We search 13 crystals that contain molybdenum for a formation energy of −0.8875 eV/atom within 0.0200 eV/atom, running PBE+D3(BJ) in VASP for one candidate after another.

Previous calculations provide the mean nearest-neighbour distance of every candidate, as listed below.

| candidate | mean nearest-neighbour distance (Å) |
|---|---|
| TaMoAs2Cl2 (Cm) | 2.4758 |
| CrMoS3O3 (Pm) | 1.8564 |
| Re2Mo2Te5S3 (Pm) | 2.5210 |
| NbWMo2Se8 (P-6m2) | 2.5463 |
| Ta2Mo2TeSe7 (Pm) | 2.5728 |
| ReMoSe3S (P3m1) | 2.4787 |
| NbMo2Se3S3 (P3m1) | 2.4639 |
| MoSnS4 (P2_1/m) | 2.4791 |
| TaMo2Se3S3 (P3m1) | 2.4649 |
| Ta2Mo2TeSe7 (P3m1) | 2.5787 |
| Mo4SeS7 (Pm) | 2.4082 |
| Re2Mo2SeS7 (P3m1) | 2.4076 |
| ZrMoS4 (Cm) | 2.4417 |

Among crystals that contain molybdenum, a larger mean nearest-neighbour distance has mostly gone with a higher formation energy in earlier results. The search uses this to pick candidates.

The search begins with Mo4SeS7, whose formation energy is −0.9647 eV/atom. That is too low, so a crystal with a larger mean nearest-neighbour distance comes next: TaMo2Se3S3, with a mean nearest-neighbour distance of 2.4649 Å. It gives −0.8775 eV/atom. This is the crystal the search was looking for.